Finding the pressure at which Ba2TiSnO6 (P4/mmm) reaches a given lattice parameter a

The target is a lattice parameter a of 4.050 Å for Ba2TiSnO6 (P4/mmm), within 0.002 Å, and the setting to find is the pressure. The runs used MS2 in VASP. We can only run the calculations at 0, 2, 4 and 6 GPa.

Run one, at 6 GPa: 4.020 Å. The value so far is too low. Since pressure usually shortens the lattice parameters, the next run was 4 GPa, which gave 4.035 Å. Drawing a straight line through the last two results puts the target near 2.0 GPa. I ran the nearest setting, 2 GPa, and got 4.050 Å. This meets the target of 4.050 Å within the tolerance, and the search stops after three runs.